Search for the biaxial strain in the (11-20) plane that gives Ir (hcp) a target density of states near the Fermi level

At which biaxial strain in the (11-20) plane does Ir (hcp) have a density of states near the Fermi level of 1.331 states/eV per atom? A deviation of up to 0.006 states/eV per atom is accepted. The search uses optB88-vdW calculations run in SIESTA. No runs can be made at settings other than 0, +1.2, +2.4 and +3.6 %.

The first run is made at 0 %. It gives 1.258 states/eV per atom. Step one took the extreme setting. The value came out too low. This leaves settings on a single side. +2.4 % is chosen next. The result is 1.335 states/eV per atom.

This lies within the tolerance. The search ends after two runs. Interpolating between the runs gives about +2.28 % for exactly 1.331 states/eV per atom.